**Going through crystals of space group R-3m to match a minimum direct gap**

Which of 10 crystals of space group R-3m has a minimum direct gap of 1.16 eV, within 0.09 eV? To find out, we run rev-vdW-DF2 calculations in CP2K, one candidate per run. Here is the formation energy for every candidate, taken from earlier calculations:

| candidate | formation energy (eV/atom) |
|---|---|
| HfGe5N8 | −0.299 |
| ScGaN2 | −1.150 |
| YGaN2 | −0.975 |
| GaInN2 | 0.069 |
| NaBiTe2 | −0.557 |
| Ge8Te4SeS3 | −0.250 |
| NaInCl4 | −1.361 |
| Mg3ZnS4 | −1.318 |
| ScAlN2 | −1.760 |
| NaInF4 | −2.632 |

We can lean on earlier results here. For crystals of space group R-3m, a higher formation energy mostly comes with a smaller minimum direct gap.

Our first calculation is for NaInCl4, which comes to 2.08 eV.

The value is too high. A crystal with a higher formation energy is taken next, YGaN2 (−0.975 eV/atom), and gives 1.67 eV.

Drawing a straight line through these two points, the target falls near a formation energy of −0.495 eV/atom. Closest among the remaining crystals is NaBiTe2 (−0.557 eV/atom), which gives 1.28 eV.

A linear estimate from the last two results suggests a formation energy of roughly −0.428 eV/atom. The nearest remaining candidate is HfGe5N8, with −0.299 eV/atom, and it gives 0.67 eV.

So this is where the search ends up after four runs. From the results so far and the rule we used to steer it, the crystal we want should have a formation energy between −0.557 eV/atom and −0.299 eV/atom, with 1.16 eV as the goal. None of the candidates we haven't tried yet falls inside that range. The closest result was for NaBiTe2, at 1.28 eV.